The task is to find the biaxial strain in the (001) plane at which the volume per atom of Ni3PtSi4 (Pmc2_1) reaches 12.512 Å³, within 0.030 Å³. We answer it with PET-MAD-S 1.6 calculations in UPET. Here the available settings are -3, -1.5, 0, +1.5 and +3 %, and results exist for no others.

A first calculation at 0 % yields 12.755 Å³. We know that stretching a crystal usually gives it more volume. With the value so far too high, this tells us to continue with -1.5 %, and that run yields 12.571 Å³. This moved towards the target but fell short, so we go further, to -3 %, and obtain 12.403 Å³. No available setting meets the tolerance. The settings -3 % and -1.5 % are neighbours and their results bracket 12.512 Å³, but both miss it by too much. The best we can offer is -1.5 %, which gives 12.571 Å³, while linear interpolation between the two places the target at roughly -2.0 %.